The question is which of 10 crystals of space group P4/mmm that contain carbon has an elastic constant C44 of 171.4 GPa, within 5.0 GPa. The elastic constant C44 is calculated for one candidate at a time with r2SCAN in the unnamed plane-wave code. For each candidate, the mean nearest-neighbour distance is known from previous calculations and is shown below.

```
candidate,mean nearest-neighbour distance (Å)
Nb2SiC,2.41
V2SiC,2.26
ZrVC2,2.21
ZrHfCN,2.30
ZrHfCO,2.29
W2SiC,2.35
Ta2SiC,2.40
Ti2TaNbC4,2.19
HfTiPC,2.36
TiNbCN,2.18
```

Among crystals of space group P4/mmm that contain carbon, earlier results indicate that a larger mean nearest-neighbour distance usually goes with a lower elastic constant C44. That trend is used to guide the search.

The search begins with V2SiC, for which the elastic constant C44 is 61.4 GPa. The result is too low, so a crystal whose mean nearest-neighbour distance is smaller comes next. That is TiNbCN (2.18 Å), which gives 177.3 GPa. The last two results, joined by a straight line, suggest a mean nearest-neighbour distance of about 2.18 Å. That makes Ti2TaNbC4 the next choice, with 2.19 Å, and it returns 203.0 GPa. For Ti2TaNbC4 the value went the wrong way despite the rule of thumb, which shows that the mean nearest-neighbour distance alone does not decide the outcome. Even so, the search goes on. As the result lies above the target, the search continues with ZrVC2, where the mean nearest-neighbour distance is larger at 2.21 Å, and obtains 173.2 GPa. Since this meets the target value 171.4 GPa, the search is finished.